## A crystal with a set density of states near the Fermi level, sought among crystals of space group Fm-3m

The 16 candidates are crystals of space group Fm-3m, and the aim is a density of states near the Fermi level of 0.86 states/eV per atom within 0.02 states/eV per atom. Calculations use PBEsol in Quantum ESPRESSO, one candidate per run. Earlier calculations give the following values of mean nearest-neighbour distance for the candidates.

```json
[
  {"candidate": "NaNb2BiO6", "mean nearest-neighbour distance (Å)": 2.16},
  {"candidate": "Cs2AlAgH6", "mean nearest-neighbour distance (Å)": 2.10},
  {"candidate": "La2MnAlSe6", "mean nearest-neighbour distance (Å)": 2.62},
  {"candidate": "Ba2ScSnO6", "mean nearest-neighbour distance (Å)": 2.24},
  {"candidate": "Sr2FeMoSe6", "mean nearest-neighbour distance (Å)": 2.64},
  {"candidate": "Sr2FeWSe6", "mean nearest-neighbour distance (Å)": 2.65},
  {"candidate": "CuPt7", "mean nearest-neighbour distance (Å)": 2.74},
  {"candidate": "Sr2TiReO6", "mean nearest-neighbour distance (Å)": 2.11},
  {"candidate": "Ir7W", "mean nearest-neighbour distance (Å)": 2.72},
  {"candidate": "Ca3Ga", "mean nearest-neighbour distance (Å)": 3.36},
  {"candidate": "Ba2ScTiO6", "mean nearest-neighbour distance (Å)": 2.16},
  {"candidate": "AlCu3", "mean nearest-neighbour distance (Å)": 2.49},
  {"candidate": "Ca2ScRuO6", "mean nearest-neighbour distance (Å)": 2.09},
  {"candidate": "Cs2NaCoF6", "mean nearest-neighbour distance (Å)": 2.21},
  {"candidate": "YPb2PS6", "mean nearest-neighbour distance (Å)": 2.47},
  {"candidate": "K2TaBr6", "mean nearest-neighbour distance (Å)": 2.79}
]
```

Among crystals of space group Fm-3m, a larger mean nearest-neighbour distance has mostly gone with a higher density of states near the Fermi level in earlier results. The choice is guided by this.

1. A first calculation, for Cs2NaCoF6, gives 0.76 states/eV per atom.
2. Since the last value falls short of the target, a candidate with a larger mean nearest-neighbour distance is chosen. YPb2PS6 (2.47 Å) gives 0.36 states/eV per atom.
3. The result for YPb2PS6 moved away from the target, against the rule of thumb. So the mean nearest-neighbour distance is not all that counts. The search continues. Since the last value falls short of the target, a candidate with a larger mean nearest-neighbour distance is chosen. K2TaBr6 (2.79 Å) gives 0.87 states/eV per atom.

This crystal matches the target, so the search is stopped. Total: three runs.